# Screening crystals that contain cadmium by formation energy

We looked for a crystal among 14 crystals that contain cadmium whose formation energy is -0.24 eV/atom, within 0.03 eV/atom, calculating one candidate at a time using PBE in VASP 6.6.1.

Below are the candidates with their mean atomic mass, a property known in advance.

<table>
<tr><th>candidate</th><th>structure</th><th>mean atomic mass (u)</th></tr>
<tr><td>CdSn4Te4Se</td><td>I4mm</td><td>117.66</td></tr>
<tr><td>Zn2Cd2TeSe2S</td><td>Pmm2</td><td>84.15</td></tr>
<tr><td>Zn2Cd2TeS3</td><td>Pmm2</td><td>72.42</td></tr>
<tr><td>ZnCd3Se2S2</td><td>P3m1</td><td>78.08</td></tr>
<tr><td>CdSe</td><td>rock salt</td><td>95.69</td></tr>
<tr><td>InCd</td><td>R-3m</td><td>113.61</td></tr>
<tr><td>Cd2HgO3</td><td>Cm</td><td>78.90</td></tr>
<tr><td>Ca4Cd4AsP3Cl4</td><td>P-6m2</td><td>57.47</td></tr>
<tr><td>Tl2CdGeTe4</td><td>I-42m</td><td>138.03</td></tr>
<tr><td>Cd2NiAuPb2</td><td>F222</td><td>149.15</td></tr>
<tr><td>Mn2CdNi</td><td>P4/mmm</td><td>70.24</td></tr>
<tr><td>Nd4CdNi</td><td>F-43m</td><td>124.68</td></tr>
<tr><td>Cd3PbSe4</td><td>R3m</td><td>107.54</td></tr>
<tr><td>Cd2AgRh</td><td>Heusler</td><td>108.90</td></tr>
</table>

Within crystals that contain cadmium, the mean atomic mass and the formation energy have mostly risen together in earlier results: a higher mean atomic mass, a higher formation energy. That helps decide where to look.

First in line is ZnCd3Se2S2. Its formation energy is -0.64 eV/atom. Since the value is too low, the next candidate should have a higher mean atomic mass. That is Cd3PbSe4, at 107.54 u, and it yields -0.55 eV/atom. Below the target, so the search turns to a higher mean atomic mass. For Tl2CdGeTe4, with a mean atomic mass of 138.03 u, the result is -0.27 eV/atom. The search is finished: this is the crystal that was sought, found after three runs.